Searching crystals of three elements for a given band gap

Task: among 9 crystals of three elements, identify one whose band gap is 5.862 eV to within 0.200 eV. The band gap is obtained with PBE+D3(BJ) calculations in ABINIT 10.8.3, one crystal at a time. All structures were first relaxed using PBE. The table gives the known mean atomic mass of each candidate.

| candidate | structure | mean atomic mass (u) |
|---|---|---|
| Sr2In2O5 | Ima2 | 53.9 |
| KNaF2 | R-3m | 25.0 |
| MgZnO2 | P4/mmm | 30.4 |
| CsNaF2 | R-3m | 48.5 |
| GaAlP2 | R3m | 39.7 |
| Al3Sb2As | Imm2 | 66.6 |
| Zn2TeS | P3m1 | 72.6 |
| NaBiO2 | P4mm | 66.0 |
| Al2AsP | R3m | 40.0 |

For crystals of three elements, earlier results show the band gap is mostly smaller where the mean atomic mass is higher. That points the way.

First, Zn2TeS: 0.238 eV.

Too low, so KNaF2 is tried next, with its lower mean atomic mass of 25.0 u. Result: 5.924 eV.

That matches the target within the tolerance, and the search is complete after two runs.